The aim is to find the strain along [0001] under uniaxial stress that brings the uniaxial stress of Zr2HfTi2N5 (R-3m) to -6.9 GPa, within a tolerance of 0.7 GPa. The calculations are carried out with PBEsol in VASP. Only the settings -2, -1, +1 and +2 % were available for the calculations.

The initial run at +1 % returned 3.6 GPa. Given that more stretching needs more tensile stress, a value that is too high indicates on which side the next setting should lie. Accordingly, -2 % was chosen and gave -6.9 GPa. The target is thus met within the tolerance, and the search concludes.